Which of the crystals that contain titanium has the wanted degree of spin polarisation near the Fermi level

Which of 10 crystals that contain titanium has a degree of spin polarisation near the Fermi level of 17.66 %, within 4.00 %? The degree of spin polarisation near the Fermi level is calculated with optB88-vdW in SIESTA, one candidate at a time. Structures used here come from an earlier relaxation with PBE. The mean atomic mass of each candidate is already known and is listed below.

| candidate | mean atomic mass (u) |
|---|---|
| La2TiFeO6 (P4/mmm) | 47.8 |
| HfTiVN3 (Imm2) | 53.2 |
| Ti4Cr2CN (P-3m1) | 40.2 |
| TiVO4 (I-4m2) | 27.1 |
| Sr2TiRuO6 (I4/m) | 42.0 |
| Ti3FeSi4 (R3) | 39.0 |
| TiCo2Ag (P-6m2) | 68.4 |
| TiVO4 (Cmmm) | 27.1 |
| KTi2FeO6 (P4/mmm) | 28.7 |
| LaTiAl2O6 (P4/mmm) | 33.7 |

The choice is guided by earlier results for crystals that contain titanium: those with a higher mean atomic mass mostly have a lower degree of spin polarisation near the Fermi level.

First, KTi2FeO6 is calculated, giving 93.31 %. Too high. Next comes HfTiVN3, whose mean atomic mass is higher at 53.2 u, and it gives 16.00 %. With the target of 17.66 % met within the tolerance, this crystal is the one that was looked for.